### Crystals that contain arsenic: search by density

Among 12 crystals that contain arsenic, one with a density of 4.153 g/cm³ (tolerance 0.100 g/cm³) is wanted. Candidates are calculated singly with PET-OMAD-S+D3(BJ) in UPET.

The candidates and their known mean atomic masses are listed here.

```
candidate             mean atomic mass (u)
Mg4AsBr3Cl2 (P-62m)                   48.3
Al2InSb2As (I-4m2)                    81.2
Al3Ga2InAs3P3 (Cm)                    54.4
AlAs (zinc blende)                    51.0
GaInSbAs (P3m1)                       95.3
Al2AsP (P-4m2)                        40.0
AlGaIn2As2P2 (Fmm2)                   67.3
Al5As2P3 (I-4m2)                      37.8
TaAs2 (C2/m)                         110.3
AlGa3B4As4N4 (P-6m2)                  39.7
ZnSnAs2 (I-42d)                       83.5
AlGa3As3P (Amm2)                      61.5
```

Earlier results for crystals that contain arsenic show that those with a higher mean atomic mass mostly have a higher density. This guides the choice of the next candidate. First, AlGa3As3P is calculated, giving a density of 4.760 g/cm³. Since the value is too high, we choose Al3Ga2InAs3P3, whose mean atomic mass is lower at 54.4 u. The result is 4.166 g/cm³. Al3Ga2InAs3P3 gives 4.166 g/cm³, which meets the target of 4.153 g/cm³. In total this needed two runs.